This search seeks the strain along [100] under uniaxial stress for which the band gap of Mg2SiGeN4 (Pc) equals 3.57 eV within 0.01 eV. All runs are LDA calculations in VASP. Only the settings -2, -1, 0, +1 and +2 % are available for calculation.

A first calculation at −2 % gives 3.61 eV.

A value that is too high at the end of the range leaves only one direction open. This was the case for the first run. The next run used 0 %. The calculation gave 3.57 eV.

The target is met at 0 %, with 3.57 eV. In total, two runs were made.